Finding the pressure at which ZnTe (zinc blende) has the desired mean nearest-neighbour distance

For ZnTe (zinc blende), the pressure is sought at which the mean nearest-neighbour distance equals 2.6050 Å to within 0.0030 Å. The calculations use r2SCAN in GPAW. The runs are restricted to the settings 0, 1, 2 and 4 GPa. Intermediate values cannot be computed.

The initial run at 0 GPa gives a value of 2.6375 Å. It is known that pressure usually brings the atoms closer together. With the current value too high, this points to 1 GPa as the next setting, which gives 2.6206 Å. A linear estimate through the two latest runs gives about 1.9 GPa. The run at the nearest setting, 2 GPa, yields 2.6056 Å. Since this is within the tolerance, the search is closed, having taken three runs in total.